The minimum direct gap of crystals of space group I-4m2 that contain selenium: a screening

Calculations with LDA in VASP, one candidate at a time, should find which of 12 crystals of space group I-4m2 that contain selenium has a minimum direct gap of 0.42 eV within 0.03 eV. We know the mean nearest-neighbour distance of each candidate from earlier calculations, and the table shows these values.

```
candidate    mean nearest-neighbour distance (Å)
Zn4CdSe5                                    2.44
Mg2Zn3SeS4                                  2.35
Cd3Te2Se                                    2.70
Zn3Te2Se                                    2.52
Cd3SeS2                                     2.52
MgCd4SeS4                                   2.49
RbMg2AsSe                                   2.64
Zn3Cd2SeS4                                  2.38
Cd4HgSeS4                                   2.52
Cd4PbSeS4                                   2.55
Mg2CdHg2Se5                                 2.58
Cd4SnSeS4                                   2.54
```

To choose among the candidates, the search uses what earlier results show for crystals of space group I-4m2 that contain selenium, namely that a larger mean nearest-neighbour distance mostly comes with a smaller minimum direct gap.

For MgCd4SeS4, the first candidate, the calculated minimum direct gap is 1.08 eV.

Too high, so we pick a crystal with a larger mean nearest-neighbour distance, namely RbMg2AsSe at 2.64 Å. It yields 0.69 eV.

A larger mean nearest-neighbour distance should bring the value down, so we try Cd3Te2Se (2.70 Å) and find 0.44 eV.

This crystal is therefore the one the search looks for.